Among 15 crystals of space group R-3m, a crystal with a lattice thermal conductivity at 300 K of 4.7 W/(m K), within 0.4 W/(m K), was sought by calculating the lattice thermal conductivity at 300 K of one candidate after another with PET-OMAD-S in UPET.

The transverse speed of sound of each candidate is known from earlier calculations and is listed in the following table.

```json
[
  {"candidate": "RbLuSe2", "transverse speed of sound (km/s)": 2.0},
  {"candidate": "CsLaSe2", "transverse speed of sound (km/s)": 1.7},
  {"candidate": "InAlN2", "transverse speed of sound (km/s)": 4.4},
  {"candidate": "GaIn3Cd2O8", "transverse speed of sound (km/s)": 2.4},
  {"candidate": "ScAl2InN4", "transverse speed of sound (km/s)": 5.0},
  {"candidate": "KYS2", "transverse speed of sound (km/s)": 3.0},
  {"candidate": "Sc2AlInN4", "transverse speed of sound (km/s)": 4.6},
  {"candidate": "Ca2AsI", "transverse speed of sound (km/s)": 2.2},
  {"candidate": "ScGaN2", "transverse speed of sound (km/s)": 4.1},
  {"candidate": "CsScSe2", "transverse speed of sound (km/s)": 2.3},
  {"candidate": "RbLaSe2", "transverse speed of sound (km/s)": 1.9},
  {"candidate": "K4HgP2", "transverse speed of sound (km/s)": 1.7},
  {"candidate": "YSc2InN4", "transverse speed of sound (km/s)": 4.4},
  {"candidate": "CsYSe2", "transverse speed of sound (km/s)": 2.2},
  {"candidate": "RbTlO2", "transverse speed of sound (km/s)": 1.9}
]
```

In earlier results for crystals of space group R-3m, the transverse speed of sound and the lattice thermal conductivity at 300 K mostly rise together, and this relation guided which candidate came next. The initial candidate, Ca2AsI, has a calculated lattice thermal conductivity at 300 K of 1.8 W/(m K). As the value is below the target, KYS2 is chosen next for its higher transverse speed of sound of 3.0 km/s, and it gives 4.6 W/(m K). This crystal is therefore the one that was sought, and the search ended there.